## Target band gap: a search over crystals that contain aluminium

Target: a band gap of 0.71 eV, within 0.10 eV, among 13 crystals that contain aluminium. Candidates are computed one by one using vdW-DF2 in SIESTA 5.4.2. Prior to these runs, each structure was relaxed with PBE+D3(BJ).

Each candidate with its known mean atomic mass:

```json
[
  {"candidate": "AlGa2In9Se12", "structure": "P31m", "mean atomic mass (u)": 89.48},
  {"candidate": "K2Al2Se3S", "structure": "P3m1", "mean atomic mass (u)": 50.14},
  {"candidate": "AlGa2InS6", "structure": "Cm", "mean atomic mass (u)": 47.36},
  {"candidate": "Al2Tl2Se3S", "structure": "P3m1", "mean atomic mass (u)": 91.46},
  {"candidate": "Al2GaIn9Se12", "structure": "P31m", "mean atomic mass (u)": 87.70},
  {"candidate": "AlIn3Se4", "structure": "P3m1", "mean atomic mass (u)": 85.92},
  {"candidate": "Al2GaBN4", "structure": "P-6m2", "mean atomic mass (u)": 23.82},
  {"candidate": "AlB7N8", "structure": "Imm2", "mean atomic mass (u)": 13.42},
  {"candidate": "Na2Al2Se3S", "structure": "P3m1", "mean atomic mass (u)": 46.11},
  {"candidate": "Al2BiSb", "structure": "P4mm", "mean atomic mass (u)": 96.18},
  {"candidate": "Al2Ag2Se3S", "structure": "P3m1", "mean atomic mass (u)": 67.33},
  {"candidate": "AlIn3Bi2Sb2", "structure": "Fmm2", "mean atomic mass (u)": 129.12},
  {"candidate": "AlB7N8", "structure": "P-6m2", "mean atomic mass (u)": 13.42}
]
```

Earlier results show that, for crystals that contain aluminium, the band gap is mostly smaller when the mean atomic mass is higher. This guides which candidate comes next.

First up is Al2GaIn9Se12: 0.54 eV. Since the value is too low, we pick AlIn3Se4 with its lower mean atomic mass (85.92 u) and obtain 0.71 eV. That matches 0.71 eV within tolerance, and this crystal is the one looked for, found after two runs.